Matching a wanted volume per atom within a set of crystals that contain cobalt

The aim is to find, among 13 crystals that contain cobalt, a crystal whose volume per atom is 13.290 Å³ to within 0.100 Å³. Candidates are calculated one after another using WC in SIESTA. Known values of mean atomic mass for the candidates are listed in the following table.

| candidate | mean atomic mass (u) |
|---|---|
| CoW (CsCl type) | 121.39 |
| Fe3Co2Ni (P4/mmm) | 57.35 |
| CoRu5 (P-3m1) | 94.05 |
| AlFe2Co3 (P-3m1) | 52.58 |
| Mn3CoB4 (Pm) | 33.37 |
| Co3Ge2Se2 (R-3m) | 68.57 |
| ZrHfCo4Ge4 (Cmmm) | 79.60 |
| Co2Ni3PdRu2 (Pmm2) | 75.31 |
| Ti4AlCoN2 (P-6m2) | 38.17 |
| MnFeCo3Pt3 (R-3m) | 109.10 |
| HfCoBi (half-Heusler) | 148.80 |
| Ba2MnCoO5 (P4/mmm) | 52.06 |
| CoAg (P4/mmm) | 83.40 |

Previous calculations on crystals that contain cobalt show that a larger volume per atom is mostly found together with a higher mean atomic mass. The next candidate is chosen with this in mind.

For the first candidate, CoRu5, the volume per atom comes out as 13.042 Å³. The last value being too low, MnFeCo3Pt3 follows, with a higher mean atomic mass of 109.10 u. It returns 12.881 Å³. The value for MnFeCo3Pt3 runs counter to the rule of thumb, moving away from the target. Mean atomic mass is therefore not the sole guide, and further candidates are considered. Since the value falls short of the target, the next candidate has a higher mean atomic mass. This is CoW (121.39 u), which yields 13.238 Å³. This crystal therefore meets the requirement, and the search concludes after three runs.